For YTaW4 (F-43m), the share of W replaced by Mo giving a shear modulus of 72.1 GPa within 1.0 GPa is located by calculations with MACE-MPA-0 in MACE. Calculations are available only at the following settings: 0, 25, 50, 75 and 100 %.

At 50 %, the first run yields 60.8 GPa. Being too low, and with the direction not yet known from one run, the result calls for a second run at 0 %. This gives 71.5 GPa. The result agrees with the target of 72.1 GPa within the tolerance, so no further runs were made.